# The share of S replaced by Te required for a target lattice parameter b in HfSnSe2S2 (single layer)

To locate the share of S replaced by Te that brings the lattice parameter b of HfSnSe2S2 (single layer) to 6.541 Å (tolerance 0.020 Å), we carried out a series of SevenNet-l3i5 calculations with SevenNet. Calculations are available only at the following settings: 0, 25, 50, 75 and 100 %.

An initial calculation at 100 % yields 6.864 Å. The first run used the extreme setting and returned a value that was too high. This left settings on a single side of it, of which 75 % was tried next. The result was 6.787 Å. The direction was correct but the step too small, and a further run at 25 % yields 6.643 Å. Continuing in the same direction, the calculation at 0 % gives 6.537 Å. This agrees with the target of 6.541 Å within the tolerance, and the search ends after four runs.